Target: a film height of 4.09 Å ± 0.01 Å for AuBr (single layer). Setting varied: biaxial strain in its plane. Method: PBE in CP2K. Runs are available only at -1, 0, +1 and +2 %.

We begin at 0 % and obtain 4.06 Å. The result is below the target. To learn the direction, a run at +2 % follows, which gives 3.99 Å. A straight line through the last two runs reaches the target at about -0.9 %. The nearest available setting, -1 %, gives 4.09 Å. The value falls inside the tolerance, and the search ends here.